A band gap of 2.06 eV, to within 0.20 eV, is sought among 10 crystals that contain oxygen. Each candidate in turn is calculated with PBE+D3 in GPAW. All crystal structures were relaxed beforehand with LDA. Known values of mean atomic mass for the candidates are as follows.

```
candidate,mean atomic mass (u)
AlGaIn2O6 (Cm),42.2
BaCu3O4 (Cmmm),49.0
Ag2BiPO6 (R3),55.2
Ag2BiSbO6 (R3),64.2
MgSiO3 (R-3),20.1
ZnO (wurtzite),40.7
Ag2BiAsO6 (R3),59.6
Si3GeO8 (Immm),23.7
GeO2 (rutile),34.9
SiO2 (rutile),20.0
```

The choice is guided by earlier results for crystals that contain oxygen: within that group, those with a higher mean atomic mass mostly show a smaller band gap.

For ZnO, the first candidate, the band gap comes out at 0.84 eV. The value is too low. A crystal with a lower mean atomic mass is taken next, GeO2 (34.9 u), and gives 1.89 eV. This is the crystal sought, as its value is close enough to 2.06 eV.